This section determines the biaxial strain in the (0001) plane at which SiSnC2 (P6_3mc) attains a band gap of 0.842 eV, within 0.010 eV, using PBE+D3(BJ) calculations carried out in SIESTA. Calculations are available at -2.4, -1.6, -0.8 and 0 % and at no other settings.

The first run, at 0 %, gives 1.080 eV. Too high a value from the first run, made at the end of the available range, leaves only one direction open. The next run therefore uses −0.8 % and gives 1.008 eV. According to a straight line through the two most recent results, the target lies at about −2.64 %. Since the nearest setting available is −2.4 %, the next run is made there and gives 0.840 eV. With this result inside the tolerance, the search stops here, having taken three runs.

All runs described above are collected in the following table, in the order in which they were carried out.

| strain (%) | band gap (eV) |
|---|---|
| 0 | 1.080 |
| −0.8 | 1.008 |
| −2.4 | 0.840 |